Biaxial strain in the (0001) plane as a control on the band gap of LuYO3 (P3m1)

For LuYO3 (P3m1), we search for the biaxial strain in the (0001) plane that yields a band gap of 4.042 eV within 0.009 eV, running PBEsol calculations in CP2K. The structures we use had previously been relaxed with a different method, r2SCAN. Only the settings -3, -2, -1 and 0 % enter the calculations, so the answer must come from among them.

The search starts at 0 %, where the result is 3.986 eV.

With the first run at the edge of the range and its value too low, every remaining candidate lies on one side. The search turns to −2 % and obtains 4.065 eV.

A linear estimate places the target at about −1.4 %. Taking the nearest available setting, −1 %, we obtain 4.021 eV.

The target of 4.042 eV falls between the results for −2 % and −1 %, and no setting lies between these two. Neither result is within the tolerance. The best available choice is −1 %, with 4.021 eV, while a straight line between the two results reaches the target at about −1.5 %.